Which of 14 crystals that contain molybdenum has a density of 4.6 g/cm³ within 0.3 g/cm³? To answer this, candidates were calculated one after another using r2SCAN as implemented in VASP.

The mean atomic mass of each candidate is already known and is listed below.

```
candidate       structure  mean atomic mass (u)
ZrTiMoSi6              P2                  44.8
Li2MoGeO6             R-3                  27.8
V2WMoO10              P-4                  38.7
WMo3Si8              Immm                  58.0
Ta2MoSi6             C222                  69.6
Ta3W4Mo                Pm                 171.8
Li3AlMo2As2O14        P-1                  27.9
CrW2MoO12          I4/mmm                  44.2
TaWMo4               Cmmm                 124.8
CuPtMo2              P4mm                 112.6
Ti3Cu5Mo2            P3m1                  65.3
Mo2SiC             Pmn2_1                  58.0
Ti3MoSi4               Pm                  44.0
Ta2ReMoP4            P3m1                  96.0
```

Previous results for crystals that contain molybdenum show a general tendency for the density to be higher when the mean atomic mass is higher, and candidates were chosen with this in mind.

The first candidate is ZrTiMoSi6, for which the density comes out at 5.1 g/cm³. The value lies above the target. The next candidate, V2WMoO10, has a lower mean atomic mass of 38.7 u and yields 4.8 g/cm³. This crystal meets the requirement, and no further candidates were examined.